The task is to find the biaxial strain in the (111) plane at which RuGe (P2_13) has a volume per atom of 14.70 Å³. A result within 0.04 Å³ counts. We use PBE in GPAW 26.7.0. Runs are possible at -2, -1, 0, +1 and +2 %, and at no other setting.

We begin with a run at 0 %. It returns 14.60 Å³. We are too low at the moment. Recall that stretching a crystal usually gives it more volume. This points us to +1 %, which gives 14.81 Å³. No setting reaches the target. The target of 14.70 Å³ lies between the results for 0 % and +1 %, which are neighbours, but neither is within the tolerance. The closest is 0 %, with 14.60 Å³. A straight line between the two results reaches the target at about +0.5 %.